Finding the pressure that gives GeSe (rock salt) a chosen volume per atom

The task is to find the pressure at which GeSe (rock salt) has a volume per atom of 21.34 Å³, give or take 0.03 Å³. We use WC in Quantum ESPRESSO and try one setting after another. Only 0, 0.5, 1 and 2 GPa are available as settings for the runs, and any answer must be chosen from among them.

The first run is made at 0 GPa and gives a value of 21.59 Å³. Because the current value is too high, we need to push it the other way. Here a basic physical fact helps: pressure lowers the volume per atom. Following it, we choose 1 GPa and obtain 21.28 Å³. The target is bracketed by the runs at 0 GPa and 1 GPa. A run at 0.5 GPa, between them, gives 21.43 Å³. No setting hits the target 21.34 Å³ within the tolerance. It lies between the results for 0.5 GPa and 1 GPa, two neighbouring settings, and 1 GPa is the nearer of them, with 21.28 Å³. A straight line between those two results would meet the target at about 0.80 GPa.